# Finding the biaxial strain in the (001) plane that gives SrO (rock salt) the wanted in-plane stress

The question here is what biaxial strain in the (001) plane brings the in-plane stress of SrO (rock salt) to 2.83 GPa, to within 0.30 GPa. Calculations with PBEsol in VASP 6.6.1 answer it. The runs are limited to the following settings: -1.6, -0.8, +0.8 and +1.6 %.

First run at +0.8 %: 1.58 GPa. The value so far is too low. Since more stretching needs more tensile stress, the next run goes to +1.6 %, which gives 2.99 GPa. Close enough to the target of 2.83 GPa. Done after two runs. Interpolated, the setting for exactly 2.83 GPa is about +1.509 %.